To find the pressure at which TeSO6 (R-3) attains a density of 5.607 g/cm³, within 0.010 g/cm³, we performed a series of PBEsol calculations with Quantum ESPRESSO. Since runs are possible only at 0, 1.5, 3 and 4.5 GPa, the answer is restricted to these values.

Starting at 1.5 GPa, we obtain 5.579 g/cm³.

It is known that pressure raises the density. As the current result was too low, this pointed to 3 GPa as the next setting, and the run there gave 5.639 g/cm³. The search closed without success. Of the two adjacent settings 1.5 GPa and 3 GPa, whose results enclose the target of 5.607 g/cm³, 1.5 GPa comes nearer with 5.579 g/cm³, but still lies outside the tolerance, as does the other. Interpolating linearly between them gives about 2.2 GPa for the target.